Search among crystals of space group I4/mcm for a set density

We search 15 crystals of space group I4/mcm for a density of 13.52 g/cm³, allowing 0.40 g/cm³. The density of each candidate is computed separately with PET-OMAD-S in UPET 0.3.1.

The following table gives the known mean atomic mass for all candidates.

```
candidate,mean atomic mass (u)
TlS,118.22
Hf2Ga,142.23
Hf2Rh,153.30
InTlTe2,143.60
Ti5CoSb2,67.72
RhPb2,172.44
Mn2B,40.23
KBrF4,32.50
Ca5Ge3H,46.59
Ga5Pd,75.84
Sc2Fe,48.59
GaS,50.89
InS,73.44
Y5Ni2Bi,96.36
Hf2Ge,143.20
```

The choice is guided by earlier results for crystals of space group I4/mcm: where the mean atomic mass is higher, the density is mostly higher as well. The calculation for TlS, the first candidate, yields a density of 7.80 g/cm³. Too low. The next choice is RhPb2, whose mean atomic mass of 172.44 u is higher, and its result is 13.23 g/cm³. This crystal falls within the tolerance and is therefore the match. The search took two runs.